Adjusting biaxial strain in the (010) plane to reach a chosen mean nearest-neighbour distance in VSiGe (F222)

I wanted to find the biaxial strain in the (010) plane at which the mean nearest-neighbour distance of VSiGe (F222) reaches 2.56 Å, within 0.01 Å, using PET-OMat-S calculations in UPET. The available settings are limited to 0, +0.8, +1.6 and +2.4 %, and I have no runs at any other value.

The first run, at 0 %, gave 2.52 Å. The value so far is too low. Since stretching a crystal usually moves its atoms apart, I moved to +0.8 %, which gave 2.54 Å. The linear estimate from the two latest runs is +1.60 %. Taking the nearest setting, +1.6 %, I obtained 2.56 Å. The result lies within the tolerance of the target, so no further runs are needed.